Screening crystals of space group I-4 for a target volume per atom

One candidate at a time, the volume per atom of 14 crystals of space group I-4 is calculated with r2SCAN in VASP 6.6.1 until one lies within 0.900 Å³ of 10.973 Å³. The following table gives the mean atomic mass of each candidate, which is already known.

| candidate | mean atomic mass (u) |
|---|---|
| AlGaIn2N4 | 48 |
| Zn2AlCuTe4 | 91 |
| Be2SiGeAs4 | 52 |
| Sc2CuAgS4 | 49 |
| ScAlIn2N4 | 45 |
| LaHf2TaO8 | 67 |
| AlInAg2Te4 | 108 |
| GaInHgTe4 | 128 |
| CdCuAgSiSe4 | 78 |
| Ag2HgI4 | 132 |
| CdAg2SiTe4 | 108 |
| Zn2GaPN4 | 36 |
| Be2GeSnP4 | 42 |
| LuHf2TaO8 | 70 |

Guiding the choice is a trend seen in earlier results for crystals of space group I-4, where a higher mean atomic mass mostly goes with a larger volume per atom.

First in line is CdAg2SiTe4, whose volume per atom is 31.581 Å³.

With the result too high, Zn2GaPN4 is chosen for its lower mean atomic mass of 36 u. It yields 10.609 Å³.

That value lies close enough to 10.973 Å³, and this crystal ends the search after two runs.